Among 14 crystals that contain lanthanum, a crystal with a band gap of 3.5 eV ± 0.1 eV is sought. Candidates are calculated one after another using CP2K at the PBE level.

For guidance, the mean atomic mass of every candidate, known in advance, is tabulated below.

```
candidate  structure  mean atomic mass (u)
LaYP2O8        I-4m2                    35
LaFeSi        P4/nmm                    74
LaYBr3Cl3         P3                    72
La2SiPbO6       I4/m                    61
NaLaTi2O6      Fm-3m                    35
LaY2ScO6        P3m1                    46
LaGaO3        I4/mcm                    51
LaYV2O8        I-4m2                    38
LaOs3Pb2      P6/mmm                   187
La4Ti3O12        R-3                    47
LaMn2Si2      I4/mmm                    61
LaYGa2O6       P-3m1                    46
LaFePO        P4/nmm                    60
RbLaHf2S6     P4/mmm                    77
```

In earlier results for crystals that contain lanthanum, the mean atomic mass and the band gap mostly move in opposite directions: a higher mean atomic mass goes with a smaller band gap. This trend is used in selecting the next candidate.

The search begins with La4Ti3O12, giving 3.0 eV. To bring the value up, the next pick had a lower mean atomic mass. It was LaYP2O8, whose mean atomic mass was 35 u, and the result was 5.4 eV. Since the value was above the target, LaY2ScO6 was tried next, with a higher mean atomic mass of 46 u. The result was 3.5 eV. This crystal reproduces 3.5 eV within the tolerance and is therefore the one that was looked for.